# Matching a prescribed mean nearest-neighbour distance within crystals of space group P-42_1m

This section identifies which of 13 crystals of space group P-42_1m has a mean nearest-neighbour distance of 1.98 Å, within 0.02 Å. The mean nearest-neighbour distance is calculated for one candidate at a time with MACE-MPA-0 in MACE. For each candidate, the mean atomic mass is available in advance:

```
candidate   mean atomic mass (u)
Cr3SnP                     61.13
VAlO4                      23.65
TiVO4                      27.13
TiGeO4                     30.75
MgAs2O6                    30.02
GeSnO4                     42.56
Lu2Si3N4O3                 44.85
HfSiO4                     45.10
TiSnO4                     38.43
AgInTe2                   119.47
TiTaO4                     48.80
TiNbO4                     34.13
ZrSiO4                     30.55
```

Among crystals of space group P-42_1m, a higher mean atomic mass has in earlier results mostly gone together with a larger mean nearest-neighbour distance, and the selection follows this relation.

The initial calculation, for MgAs2O6, yields 1.81 Å. This is too low, so a crystal with a higher mean atomic mass is taken next: Lu2Si3N4O3, whose mean atomic mass is 44.85 u. It gives 1.79 Å. The calculation for Lu2Si3N4O3 contradicts the rule of thumb, moving the result away from the target. Other factors besides the mean atomic mass play a role, and the search continues. A result below the target calls for a crystal with a higher mean atomic mass. The next candidate, Cr3SnP (61.13 u), gives 2.34 Å. Joining the two latest results by a straight line gives a mean atomic mass of roughly 50.47 u for the target. Among those left, TiTaO4 (48.80 u) is nearest, and its result is 1.99 Å. The result matches the target of 1.98 Å within the tolerance, so this is the crystal that was looked for.